The aim is a mean nearest-neighbour distance of 2.6602 Å for Hf4Se5S3 (single layer), within 0.0040 Å, by changing the share of Se replaced by Te. Each setting was calculated with PBE, using VASP 6.6.1. One thing to be aware of is that the setting cannot be varied freely. Runs are possible at 0, 20, 60, 80 and 100 % and at no other values.

A first run at 20 % gives 2.6146 Å.

That is too low, and one run alone does not tell which way to go, so the second run is at 60 %. It gives 2.6481 Å.

If the value changed linearly, the target would be reached near 74 %. So the next run is at 80 %, the nearest setting available, giving 2.6615 Å.

That meets the target: at 80 % the value is 2.6615 Å, close enough to 2.6602 Å. It took three runs in all.